**Searching vanadium-doped crystals that contain carbon for a target substitution energy**

Goal: a substitution energy of 1.2 eV, within 0.1 eV, among 13 vanadium-doped crystals that contain carbon. Candidates are calculated singly with PBEsol in the unnamed code. The distance to the site's neighbours of every candidate is already known from earlier calculations. The table lists these values.

| candidate | crystal structure | defect | mean distance to neighbours (Å) |
|---|---|---|---|
| Zr2Ta5C7 | C2/m | V-doped, cell of 28 atoms | 2.2135 |
| Cr23C6 | Fm-3m | V-doped, cell of 29 atoms | 2.5381 |
| Ta2GaC | P6_3/mmc | V-doped, cell of 32 atoms | 2.0648 |
| TiTaC2 | Pmmn | V-doped, cell of 32 atoms | 2.1616 |
| Zr2W2C3 | R3m | V-doped, cell of 28 atoms | 2.0414 |
| TiTaC | Imma | V-doped, cell of 24 atoms | 2.0502 |
| WSi4C5 | R3m | V-doped, cell of 40 atoms | 1.9562 |
| TiAl2W3C2 | P3m1 | V-doped, cell of 32 atoms | 2.0291 |
| GaMo2C | P6_3/mmc | V-doped, cell of 32 atoms | 2.0155 |
| Ti3AlC2 | P6_3/mmc | V-doped, cell of 48 atoms | 1.9884 |
| Ti3W3C5 | Cm | V-doped, cell of 33 atoms | 2.0742 |
| TiTaCN | R3m | V-doped, cell of 52 atoms | 2.1420 |
| TaNbC2 | R-3m | V-doped, cell of 28 atoms | 2.1816 |

Among vanadium-doped crystals that contain carbon, a larger distance to the site's neighbours mostly goes with a higher substitution energy, as earlier results show. The search uses this to pick candidates.

The first candidate is V-doped TiTaCN, with a substitution energy of 1.4 eV.

The result is too high. With a smaller distance to the site's neighbours of 2.0742 Å, V-doped Ti3W3C5 is next and gives 1.2 eV.

This crystal is the one sought, and the search ends.